A target ionisation energy among films that contain cadmium

The question is which of 11 films that contain cadmium has an ionisation energy of 5.712 eV to within 0.040 eV. The ionisation energy is obtained candidate by candidate from PBE+D3(BJ) calculations in GPAW. The calculations use crystal structures that had already been relaxed with another method, PBE. Each candidate has already had its band gap calculated, and these earlier results are summarised below.

```
candidate	crystal structure	film	band gap (eV)
ZnCdTe2(11-20)	P3m1	6.8 Å	1.874
Cd2Si2As3P(11-20)	–	8 Å, P at the surface	0.404
CaCd2As2(11-20)	P-3m1	8.9 Å	0.386
CdSnTe3(11-20)	R3m	8.8 Å	0.751
HgCdSe2(11-20)	P3m1	6.6 Å	1.349
ZnCdO2(11-20)	P3m1	6.9 Å	0.933
Cd3SeS2(11-20)	P3m1	8.5 Å	1.530
CdSiAs2(11-20)	–	8 Å, As at the surface	0.355
CdTe(11-20)	wurtzite	11.7 Å	1.457
CdS(110)	zinc blende	16.8 Å	1.350
Cd2AsCl(11-20)	P3m1	4.5 Å	1.811
```

Among films that contain cadmium, a larger band gap has mostly gone together with a higher ionisation energy in earlier results. This trend, which we apply only within films that contain cadmium, guides our choice.

Cd3SeS2(11-20) is calculated first, and its ionisation energy is 5.909 eV.

The value is too high. A smaller band gap should help, so we take HgCdSe2(11-20), whose band gap is 1.349 eV, and obtain 5.710 eV.

This crystal satisfies the target of 5.712 eV, which ends the search.